Goal: a mean nearest-neighbour distance of 1.6563 Å for Si2N2O (Cmc2_1), within 0.0007 Å, set by biaxial strain in the (010) plane. All runs are PBEsol calculations in VASP. Only the following settings are available for runs: -3, -2, -1 and 0 %.

The search begins at 0 %, with a result of 1.6706 Å. Stretching a crystal usually moves its atoms apart. As the value is too high, -1 % is the next setting to try. It gives 1.6650 Å. A linear estimate from the last two runs puts the target at about -2.6 %. The run at -3 %, the closest setting, gives 1.6567 Å. This is close enough to 1.6563 Å. The search is complete.